## Search among films that contain silver for a wanted electron affinity

We searched 8 films that contain silver for one with an electron affinity of 4.06 eV, within 0.03 eV, calculating the electron affinity of each candidate in turn with LDA in CP2K.

Earlier calculations had given the mean nearest-neighbour distance for every candidate. The values were as follows.

<table>
<tr><th>candidate</th><th>crystal structure</th><th>film</th><th>mean nearest-neighbour distance (Å)</th></tr>
<tr><td>AgBr(11-20)</td><td>wurtzite</td><td>4.4 Å</td><td>2.56</td></tr>
<tr><td>AlAgSe2(110)</td><td>I-42d</td><td>10.4 Å</td><td>2.40</td></tr>
<tr><td>InAgSe2(110)</td><td>I-42d</td><td>4.3 Å</td><td>2.52</td></tr>
<tr><td>Cu3AgO2(0001)</td><td>–</td><td>12 Å, O at the surface</td><td>1.87</td></tr>
<tr><td>Cu6Ag2SO3(0001)</td><td>–</td><td>12 Å, S at the surface</td><td>1.91</td></tr>
<tr><td>Cu6Ag2SeO3(0001)</td><td>–</td><td>12 Å, Se at the surface</td><td>1.92</td></tr>
<tr><td>Ag2O(111)</td><td>Pn-3m</td><td>10.9 Å</td><td>2.03</td></tr>
<tr><td>GaAgSe2(110)</td><td>I-42d</td><td>8.4 Å</td><td>2.41</td></tr>
</table>

Earlier results for films that contain silver showed that those with a larger mean nearest-neighbour distance mostly had a smaller electron affinity, and this guided the choice of candidates.

Cu6Ag2SeO3(0001) was taken first, and its electron affinity came out at 4.13 eV. With the result too high, we chose Ag2O(111), whose mean nearest-neighbour distance of 2.03 Å was larger. Its calculation gave 5.01 eV. Ag2O(111) did not follow the rule of thumb, and its result ended further from the target. The mean nearest-neighbour distance therefore did not fully decide the outcome, and we carried on. Since the value was too high, the next candidate had a larger mean nearest-neighbour distance. This was AgBr(11-20), with a mean nearest-neighbour distance of 2.56 Å, and it gave 4.05 eV. This was the crystal we had been looking for, and the search ended there.